Calculations with VASP at the r2SCAN level were used to find the share of Se replaced by S for which the band gap of MgZn2CdSe4 (Cm) lies within 0.05 eV of 2.09 eV. All structures had first been relaxed using PBEsol. I could run the calculations only at the following settings: 0, 25, 50, 75 and 100 %.

A first run at 100 % resulted in 2.60 eV.

At the extreme setting used first, the result came out too high. This left settings on one side only, and the following run, at 50 %, gave 2.24 eV.

From a straight line through the previous two runs, I estimated about 29 %. The nearest setting available was 25 %, where the value came out as 1.98 eV.

The search ended without a match. The target of 2.09 eV falls between the results for the neighbouring settings 25 % and 50 %, but both lie outside the tolerance. I report 25 % as the closest, at 1.98 eV, and linear interpolation places the target near 36 %.